For LiTi2SbS6 (R3), the strain along [0001] under uniaxial stress is to be found at which the volume per atom comes to 20.22 Å³, with a tolerance of 0.01 Å³. The runs are done with SevenNet-l3i5 in SevenNet. The runs are restricted to -0.75, 0, +0.75 and +1.5 %.

The search is started at 0 %, where 20.06 Å³ results. It is known that stretching a crystal usually gives it more volume. With the current value too low, the search was therefore moved to +0.75 %, which gave 20.13 Å³.

From a straight line through the last two results, the target is expected near +1.71 %. The run is made at +1.5 % and gives 20.21 Å³. The result lies close enough to the target, and no further runs are needed. In total, three runs were made.

All runs described above are listed in the table below, in the order in which they were carried out.

```
strain (%)  volume per atom (Å³)
0                          20.06
0.75                       20.13
1.5                        20.21
```